Finding a target change in volume per atom within point defects in crystals that contain tin

Here 10 point defects in crystals that contain tin are searched for a change in volume per atom of -2.7 %, within 0.1 %. r2SCAN+D3(BJ) runs in VASP take them one after another. Below, the distance to the site's neighbours of each candidate, taken from earlier calculations.

<table>
<tr><th>candidate</th><th>crystal structure</th><th>defect</th><th>mean distance to neighbours (Å)</th></tr>
<tr><td>Zr2Sn2SeS7</td><td>P3m1</td><td>Ga-doped, cell of 36 atoms</td><td>2.4849</td></tr>
<tr><td>GeSn2Se6</td><td>P-3m1</td><td>Sb-doped, cell of 36 atoms</td><td>2.7292</td></tr>
<tr><td>Sn2Se3S</td><td>P2/m</td><td>P-doped, cell of 24 atoms</td><td>2.5904</td></tr>
<tr><td>TiSnSe2S2</td><td>P3m1</td><td>As-doped, cell of 24 atoms</td><td>2.6711</td></tr>
<tr><td>CuAu2Sn3</td><td>P6_3/mmc</td><td>25% Ga</td><td>2.7822</td></tr>
<tr><td>HfSn2SeS5</td><td>P3m1</td><td>P-doped, cell of 36 atoms</td><td>2.6123</td></tr>
<tr><td>Sn4SeS7</td><td>P3m1</td><td>P-doped, cell of 36 atoms</td><td>2.5743</td></tr>
<tr><td>ZrSn3Se8</td><td>P-3m1</td><td>12.5% I</td><td>3.0639</td></tr>
<tr><td>Sn2AsPCl2</td><td>Pm</td><td>25% S</td><td>2.5631</td></tr>
<tr><td>Hf2Sn2Se5S3</td><td>Pm</td><td>Bi-doped, cell of 24 atoms</td><td>3.0868</td></tr>
</table>

The choice rests on earlier results for point defects in crystals that contain tin. There, the change in volume per atom is mostly larger where the distance to the site's neighbours is larger.

Starting with P-doped HfSn2SeS5 gives -0.4 %. Above target, so Ga-doped Zr2Sn2SeS7 is chosen for its smaller distance to the site's neighbours of 2.4849 Å. It yields -2.8 %. The search ends here, after two runs. This crystal is the one sought.